We searched 8 crystals of space group Pm for a volume per atom of 13.67 Å³ within 0.50 Å³, running rev-vdW-DF2 in VASP on one candidate at a time.

The table gives the mean atomic mass of each candidate, known in advance.

| candidate | mean atomic mass (u) |
|---|---|
| CuSnO2 | 53.6 |
| Pt3MoTe3Se4S | 117.7 |
| Hf2TeSeS2 | 104.6 |
| HfSeS | 96.5 |
| W2Sn2Te7Se | 131.4 |
| ZrPbSeS2 | 88.3 |
| WSiP2O8 | 33.5 |
| Ga8Se7S | 71.4 |

Among crystals of space group Pm, earlier results had shown that the volume per atom was mostly larger where the mean atomic mass was higher. We used this to pick candidates.

We started with ZrPbSeS2, which gave 25.67 Å³. Since the result was too high, we chose WSiP2O8, with a lower mean atomic mass of 33.5 u. It gave 12.49 Å³. To bring the value up, we picked CuSnO2, with a higher mean atomic mass of 53.6 u, and obtained 13.86 Å³. It met the target of 13.67 Å³, so no further crystals were examined.